For ZnTe (wurtzite), we ask which biaxial strain in the (0001) plane gives a volume per atom of 28.609 Å³, with a tolerance of 0.050 Å³, and answer it with PBE+D3(BJ) runs in GPAW 26.7.0. Runs can be performed at 0, +0.8, +1.6 and +2.4 %, but not at any intermediate setting.

We start at 0 %, which gives 27.970 Å³. So far the value is too low. We know that stretching a crystal usually gives it more volume, so the search continues with +1.6 % and obtains 28.632 Å³. This is within the tolerance, so the search ends here after two runs. Interpolated between the runs, 28.609 Å³ is reached at roughly +1.544 %.